Which of 13 crystals of 5 elements has a band gap of 3.313 eV, within 0.100 eV? To answer this, we calculate the band gap with r2SCAN in VASP 6.6.1, one candidate at a time. Before these calculations, the structures had been relaxed with another method, PBEsol.

We start from the mean atomic mass, which is known for all candidates. It is listed here:

\begin{tabular}{lrr}
\hline
candidate & structure & mean atomic mass (u) \\
\hline
MgZn2Al2Si3N8 & Pm & 25 \\
ScZr2Hf2AlN2 & P3m1 & 80 \\
Ge3Sn3Te2Se3S & Amm2 & 92 \\
BaSrHfTiO6 & Pmmm & 55 \\
ScInCu2W4O16 & C2 & 53 \\
Zr2HfTiSO7 & C2 & 46 \\
Ba2CaGe4PbO12 & I4/mmm & 50 \\
ZrHfSiGeO8 & I-4 & 42 \\
LiNbAgBiO6 & R3 & 51 \\
Al2Ga2AsPN2 & Pm & 41 \\
Li4SiPCN3 & Amm2 & 14 \\
Zr2Sn2Te3SeS4 & Pm & 84 \\
K3NaTeSO8 & P3m1 & 31 \\
\hline
\end{tabular}

For crystals of 5 elements, a higher mean atomic mass has mostly gone together with a smaller band gap in earlier results. We use this to decide which candidate to try.

1. The first candidate is Zr2HfTiSO7, with a band gap of 2.224 eV.
2. As the value falls short of the target, a crystal with a lower mean atomic mass is chosen next. This is K3NaTeSO8, at 31 u, and the result is 3.252 eV.

Since the result lies within the tolerance of the target, this is the crystal we were searching for.